# Crystals of space group I-4: locating a crystal by its minimum direct gap

Among 11 crystals of space group I-4, I searched for a minimum direct gap of 1.0 eV within 0.2 eV, running PW91 in SIESTA for one candidate at a time. For guidance, the known mean atomic mass of every candidate is listed below.

```
candidate  mean atomic mass (u)
Ga2HgSe4                   93.7
Si5GeN8                    23.2
BPO4                       17.6
AlGaIn2N4                  47.8
Zr2SiGeO8                  34.3
AlIn2SbN4                  54.3
AlIn2BN4                   40.4
CaGa2Se4                   70.8
GaPO4                      27.4
Ga2CdSe4                   81.1
Ga4SbAsP2                  67.2
```

Previous results for crystals of space group I-4 say that a higher mean atomic mass mostly means a smaller minimum direct gap, at least within this group. The search relies on that. Starting with Ga2CdSe4, the minimum direct gap comes out as 1.3 eV. That is above target. Next is Ga2HgSe4, with a higher mean atomic mass of 93.7 u. Result: 1.0 eV. This crystal meets the target within the tolerance. Total: two runs.